The question here is which biaxial strain in the (001) plane gives Si3GeC4 (Cm) a density of 3.705 g/cm³, to within 0.010 g/cm³. Calculations with PBE, run in VASP 6.6.1, are used to answer it. We can perform runs at -2, -1, 0, +1 and +2 %, but at no other settings.

Run 1 is made at 0 %. It gives 3.743 g/cm³. Because stretching a crystal usually lowers its density, a result that is too high tells us which side to search next. The protocol takes +2 % and obtains 3.624 g/cm³. A straight line through the last two runs reaches the target at about +0.6 %. The nearest available setting is +1 %, which gives 3.683 g/cm³. The target of 3.705 g/cm³ is bracketed by the neighbouring settings 0 % and +1 %, but it is reached by neither of them within the tolerance. The smaller deviation belongs to +1 %, with 3.683 g/cm³. Drawing a straight line between the two results, the target would lie at about +0.6 %.